Calculations with AM05 in SIESTA 5.4.2 are used, one candidate at a time, to find which of 12 films with (100) faces has an ionisation energy of 3.123 eV to within 0.200 eV. Before these calculations, all structures were relaxed with PBEsol. From earlier calculations, the band gap is available for every candidate. These values appear in the table that follows.

| candidate | crystal structure | film | band gap (eV) |
|---|---|---|---|
| HfTiO4(100) | P-42_1m | 7.1 Å | 2.59 |
| Al2GaP2N(100) | Imm2 | 9.0 Å | 0.81 |
| HfO2(100) | Pca2_1 | 10.4 Å | 4.13 |
| InHO2(100) | Pmn2_1 | 4.9 Å | 1.45 |
| AlGaInSb3(100) | Imm2 | 8.9 Å | 0.74 |
| Sr2Zn2AsPF2(100) | – | 8 Å, P at the surface | 1.46 |
| SiO2(100) | rutile | 10.5 Å | 4.47 |
| Sr2Zn2BiAsF2(100) | – | 8 Å, Bi at the surface | 0.24 |
| In5BiSb4(100) | Imm2 | 9.3 Å | 0.75 |
| MgZn2S3(100) | I-4m2 | 7.7 Å | 3.02 |
| MgGeN2(100) | Pna2_1 | 8.2 Å | 1.42 |
| Sr2Zn2SbAsF2(100) | – | 8 Å, Sb at the surface | 0.73 |

As earlier results for films with (100) faces show, those with a larger band gap tend to have a higher ionisation energy, which serves as a guide in choosing candidates.

With Al2GaP2N(100) as the first candidate, the result is 5.013 eV.

To bring the value down, the next candidate is Sr2Zn2BiAsF2(100), whose band gap is smaller at 0.24 eV. The result is 2.516 eV.

Linear estimation from the last two results gives a band gap of about 0.38 eV. Of the remaining crystals, Sr2Zn2SbAsF2(100), at 0.73 eV, lies nearest, and it yields 2.996 eV.

The tolerance is satisfied, which identifies this crystal as the one the search was looking for.